At which pressure does LiO (P6_3/mmc) attain an isotopically pure lattice thermal conductivity at 300 K of 10.3 W/(m K), within a tolerance of 0.3 W/(m K)? Calculations with PET-MAD-S 1.6+D3(BJ) in UPET 0.3.1 are used to answer this. Runs can be carried out at 0, 1.5, 3, 4.5 and 6 GPa only.

Starting at 0 GPa, the value obtained is 8.8 W/(m K). At the extreme setting used first, the computed value is too low. The remaining settings lie on a single side, and 3 GPa is taken next. It gives 11.8 W/(m K).

On a linear estimate from the last two runs, the target lies near 1.5 GPa. The closest setting available is 1.5 GPa, and the result there is 10.3 W/(m K). This result is within the tolerance, and the search ends after three runs.